Which pressure gives GaAlN2 (P3m1) a lattice parameter c of 10.1314 Å, to within 0.0070 Å? Calculations with PET-OMat-S in UPET are used to find out. Consider only 0, 2.5, 5 and 7.5 GPa, since runs at any other setting are not possible here.

Start with 0 GPa. The result is 10.2658 Å. The value so far is too high. Since pressure usually shortens the lattice parameters, the next setting is 5 GPa. It gives 10.1711 Å. A linear estimate based on the last two runs gives about 7.1 GPa. At 7.5 GPa, the nearest available setting, the result is 10.1272 Å. This lies within the tolerance, and the search ends.